### Finding the share of O replaced by Te at which SrO (rock salt) reaches a given band gap

Calculations with HSE06@PBE in GPAW are used to find the share of O replaced by Te that brings the band gap of SrO (rock salt) to 3.239 eV, within 0.100 eV. Before these calculations, the structures had been relaxed with PBEsol. Calculations are available only at the following settings: 0, 25, 50, 75 and 100 %.

The first run, at 25 %, gives 3.536 eV. Since the value is too high and its trend unknown, a second run is made at 50 %. It yields 2.795 eV. No available setting meets the target of 3.239 eV. The results for the neighbouring settings 25 % and 50 % bracket it, but neither lies within the tolerance. The closest is 25 %, with 3.536 eV. A straight line between the two results reaches the target at about 35 %.